Identification of a crystal with a specified density of states near the Fermi level among crystals of space group F-43m

The density of states near the Fermi level of 10 crystals of space group F-43m is computed candidate by candidate at the WC level in Quantum ESPRESSO 7.5 until a value of 0.28 states/eV per atom within 0.02 states/eV per atom is obtained.

The following table lists the candidates together with their mean nearest-neighbour distance, taken from earlier calculations.

| candidate | mean nearest-neighbour distance (Å) |
|---|---|
| Li2InNi | 2.65 |
| CuAgPdBi | 2.84 |
| KGaHg2 | 3.18 |
| Li2InPt | 2.73 |
| AlCoNiIr | 2.51 |
| LiMgAuSn | 2.87 |
| AlCoAgIr | 2.62 |
| Li2InPd | 2.74 |
| AlCuAgPd | 2.64 |
| MnCoRuSi | 2.49 |

Candidates are selected on the basis that, for crystals of space group F-43m, earlier results mostly link a larger mean nearest-neighbour distance with a lower density of states near the Fermi level.

The first candidate, Li2InNi, yields a density of states near the Fermi level of 0.46 states/eV per atom. Since this result is too high, a crystal with a larger mean nearest-neighbour distance is selected next: CuAgPdBi, with 2.84 Å, which gives 0.27 states/eV per atom. This crystal is therefore the one sought, and the search was ended after two runs.